# Search among crystals that contain hafnium for a target effective hole mass

This section searches 14 crystals that contain hafnium for an effective hole mass of 0.715 mₑ, within 0.020 mₑ. Each candidate is calculated in turn with r2SCAN+D3(BJ) in VASP 6.6.1. The band gap of each candidate is known from earlier calculations. The table lists these values.

| candidate | structure | band gap (eV) |
|---|---|---|
| HfTiS4 | C2/c | 0.64 |
| HfPtS4 | P2/m | 0.98 |
| HfSnS4 | P3m1 | 1.51 |
| Hf2Sn2SeS7 | P3m1 | 1.04 |
| Hf4TiSe10 | C2/m | 0.34 |
| HfSn4Se10 | P-3m1 | 0.84 |
| Hf3Se5S | R3 | 0.91 |
| Hf3SeS5 | R3 | 1.27 |
| ZrHf4Se10 | C2/m | 0.75 |
| HfPt2S6 | P-31m | 1.25 |
| ZrHf2Se5S | Cm | 0.81 |
| Hf2TiSe3S3 | Cm | 0.45 |
| ZrHfSnS6 | P3m1 | 1.26 |
| HfSnSe2S2 | P-3m1 | 0.51 |

For crystals that contain hafnium, earlier results link band gap and effective hole mass. A higher value of one mostly comes with a higher value of the other. The choice of candidates follows this.

A first calculation for HfTiS4 yields an effective hole mass of 0.646 mₑ. This is below the target. The next crystal is ZrHf4Se10, whose band gap of 0.75 eV is larger. It gives 0.549 mₑ. ZrHf4Se10 does not follow the rule of thumb. Its result lies further from the target. Clearly the band gap is not the whole story, and the search continues. Since the value falls short, a candidate with a larger band gap comes next. That is Hf2Sn2SeS7 (1.04 eV), which gives 0.545 mₑ. The value for Hf2Sn2SeS7 moved away from the target. This shows that the band gap is only part of the picture. The search proceeds. Since the value is too low, Hf3SeS5 is tried next for its larger band gap of 1.27 eV. It gives 0.751 mₑ. The last two results define a straight line. It reaches the target at a band gap of about 1.23 eV. HfPt2S6 is nearest among those left, at 1.25 eV, and it gives 0.705 mₑ. This is within the tolerance. This crystal is the one sought.